TiTa (Cmmm): setting the density by biaxial strain in the (010) plane

For TiTa (Cmmm), we search for the biaxial strain in the (010) plane that gives a density of 11.211 g/cm³, with a tolerance of 0.007 g/cm³. The calculations use PET-OMAD-S in UPET 0.3.1. The settings we are able to run are -1, -0.5, 0, +0.5 and +1 %, and no others.

Starting at 0 %, we obtain 11.189 g/cm³. We know that stretching a crystal usually lowers its density. With the current value too low, that points towards −1 %, and the run there gives 11.263 g/cm³.

Drawing a straight line through the last two results, the target lies near −0.30 %. The nearest available setting, −0.5 %, gives 11.224 g/cm³. The search ends without a match. The results for −0.5 % and 0 %, which sit next to each other, bracket the target of 11.211 g/cm³, yet both miss it by more than the tolerance. −0.5 % is closer, at 11.224 g/cm³, and a linear estimate puts the target at about −0.31 %.